We search 10 crystals of space group R-3m for an effective hole mass of 0.20 mₑ, allowing 0.04 mₑ. One candidate at a time is calculated with rev-vdW-DF2 in VASP. Earlier calculations give the band gap of each candidate:

```
candidate	band gap (eV)
MgCl2	5.41
InBi3Se6	0.33
ZrNCl	1.75
KAsO2	0.59
SrGeI2F2	2.21
MgCN2	3.67
P2Te2S	0.43
Tl2O	0.49
Sc2TeSe2	0.91
GePbI2Br2	1.31
```

For crystals of space group R-3m, earlier results link band gap and effective hole mass: where the band gap is larger, the effective hole mass is mostly larger. This trend guides the choice.

First comes MgCl2, whose effective hole mass is 1.22 mₑ. The result is too high. With a smaller band gap of 2.21 eV, SrGeI2F2 is next and gives 0.67 mₑ. Above the target: the next choice is KAsO2, with a smaller band gap of 0.59 eV, giving 1.91 mₑ. The step to KAsO2 went the wrong way, contrary to the rule of thumb. The band gap is only part of the picture. As the result exceeds the target, the search moves to a smaller band gap. The next candidate, P2Te2S (0.43 eV), yields 0.23 mₑ. This crystal is the one sought, and the search ends.